### Which of the crystals of four elements has the required refractive index at 193 nm

This search covers 8 crystals of four elements. The goal is a refractive index at 193 nm of 1.606 within 0.020, and candidates are calculated one after another using SCAN+rVV10 in VASP. Structural relaxation was done separately, with r2SCAN, ahead of the calculations reported here.

From earlier calculations, the band gap of each candidate is already known:

| candidate | band gap (eV) |
|---|---|
| CuCSN (P6_3mc) | 2.16 |
| CuCNO (P6_3mc) | 1.61 |
| CuSeCN (P6_3mc) | 2.01 |
| CuTeCN (P6_3mc) | 1.50 |
| GaCd2AgO4 (I-42m) | 0.00 |
| GaCd2AgO4 (Ama2) | 0.00 |
| CaAu2SiS4 (I222) | 1.39 |
| CaAg2SiS4 (I222) | 0.82 |

Earlier results for crystals of four elements show that those with a larger band gap mostly have a lower refractive index at 193 nm. We use this to guide the choice of the next candidate. The calculation for GaCd2AgO4 (I-42m), our first candidate, returns 1.925. That is above the target, so the next candidate should have a larger band gap: CaAu2SiS4, whose band gap is 1.39 eV. It gives 2.155. The rule of thumb failed for CaAu2SiS4, whose result moved away from the target. Band gap is only part of the picture, and the search goes on. Since the value is too high, the next choice is CuCSN, whose band gap of 2.16 eV is larger. It yields 1.617. This crystal falls within the tolerance of the target, so the search ends with it.